ZrHf (WC type): finding the biaxial strain in the (0001) plane for a given minimum optical phonon frequency

Task: determine the biaxial strain in the (0001) plane for which the minimum optical phonon frequency of ZrHf (WC type) equals 84.8 cm⁻¹ to within 0.4 cm⁻¹, using PBEsol calculations in VASP 6.6.1. We may carry out runs at -1, 0, +1 and +2 % and at no intermediate or additional settings.

At 0 % the result is 80.0 cm⁻¹. The result is too low. To find the direction a second run is needed: at -1 % it gives 76.5 cm⁻¹. A straight line through the last two runs reaches the target at about +1.4 %. The nearest available setting is +1 %, which gives 82.9 cm⁻¹. A straight line through the two latest results meets the target near +1.6 %, so the next run is at +2 %: 84.9 cm⁻¹. This is within the tolerance of the target, so the search ends here.